# Setting the biaxial strain in its plane for a target film height in MgZnSn6O8 (single layer)

Which biaxial strain in its plane brings the film height of MgZnSn6O8 (single layer) to 2.324 Å, give or take 0.004 Å? Runs with CHGNet 0.3.0 in the chgnet package settle it. The available runs cover 0, +1, +2 and +4 % and nothing in between.

The search opens at 0 %, where the result is 2.345 Å. The search began at one boundary of the settings, where the value proved too high. Moving to the only side left, it tries +2 % and finds 2.311 Å.

A straight line through the last two runs reaches the target at about +1.2 %. The nearest available setting is +1 %, which gives 2.323 Å. At +1 %, with 2.323 Å, the target of 2.324 Å is met. The search took three runs.